Which pressure brings KClO4 (F-43m) to the wanted lattice parameter a

I searched for the pressure at which the lattice parameter a of KClO4 (F-43m) is 7.195 Å, give or take 0.020 Å, using PBE in GPAW 26.7.0. Runs are possible at 0, 1.5, 3 and 4.5 GPa and at no setting in between.

The first run, at 0 GPa, gave 7.649 Å. With the current value too high, and given that pressure usually shortens the lattice parameters, the sensible next step was 1.5 GPa. It produced 7.444 Å. Going by a straight line through the last two points, about 3.3 GPa should hit the target. The nearest setting, 3 GPa, gave 7.309 Å. From a linear estimate through the last two runs, the target should be at about 4.3 GPa. At 4.5 GPa, the nearest available setting, the result was 7.209 Å. That was close enough, so the search ended after four runs.